At what number of layers does the ionisation energy of MoS2 (P6_3/mmc) reach 5.468 eV, within 0.030 eV? Calculations with LDA in GPAW 26.7.0 answer the question. Before these calculations, the structures had already been relaxed with PBE+D3(BJ). Runs were possible at a fixed set of values, namely 1, 2, 3 and 5 layers.

A first run at 2 layers returns 5.647 eV. Too high, then. One point alone does not reveal the direction, so the next run is at 5 layers. It returns 5.458 eV. That counts as a match for 5.468 eV. The search stops after two runs.